Among 9 crystals that contain yttrium, we want one whose bulk modulus comes to 65.43 GPa, within 4.00 GPa. Calculations run one candidate at a time with PET-OMAD-S in UPET 0.3.1.

Earlier calculations give the volume per atom of each candidate, listed below.

| candidate | structure | volume per atom (Å³) |
|---|---|---|
| YSc4N5 | R-3m | 11.75 |
| Y2MgB6 | R-3m | 11.16 |
| YSc3Ni4Bi4 | P-43m | 20.11 |
| Y3AlN4 | P3m1 | 15.78 |
| Y2Al2SiGe | Amm2 | 19.47 |
| YAl2GaN4 | C2/m | 10.12 |
| YAg | CsCl type | 22.96 |
| YHf2Nb | Pmm2 | 22.30 |
| Y2HfB6 | R-3m | 11.06 |

In earlier results for crystals that contain yttrium, the ones whose volume per atom is larger mostly have a bulk modulus that is lower, so the volume per atom is a useful guide here. We start with YSc4N5, which gives a bulk modulus of 194.41 GPa. The value lies above the target, and YAg, whose volume per atom of 22.96 Å³ is larger, is tried next. The result is 67.75 GPa. So this is the one, and no further candidates need checking.